To find which of 11 crystals that contain scandium reaches an effective electron mass of 1.17 mₑ within 0.04 mₑ, the candidates are calculated in turn with LDA in FLEUR MaX-R8.1. The crystal structures used here were relaxed beforehand with PBEsol. Previous calculations have determined the minimum direct gap of each candidate. These values are collected in the table below.

```
candidate	structure	minimum direct gap (eV)
ScAl3O6	R3	5.21
Y2ScInN4	R3m	1.41
Sc2AlInN4	Pmmm	0.75
ScAlGaN3	P3m1	1.92
Sc4InN5	R-3m	1.30
LuScO3	P3m1	3.89
LuScO3	P2_1/m	3.87
ScAl2Ga3N6	P31m	2.77
RbScSe2	R-3m	1.88
Sc2Al2InN5	R-3m	2.22
YSc2Ga2N5	R3m	1.35
```

Among crystals that contain scandium, a larger minimum direct gap has mostly gone with a larger effective electron mass in earlier results. This trend guides the choice of candidates.

The first candidate is Sc2Al2InN5, with a calculated effective electron mass of 0.53 mₑ.

The result is below the target. The search therefore moves to a crystal with a larger minimum direct gap, LuScO3 (P2_1/m) (3.87 eV), which gives 1.14 mₑ.

LuScO3 (P2_1/m) meets the target with 1.14 mₑ, after two runs.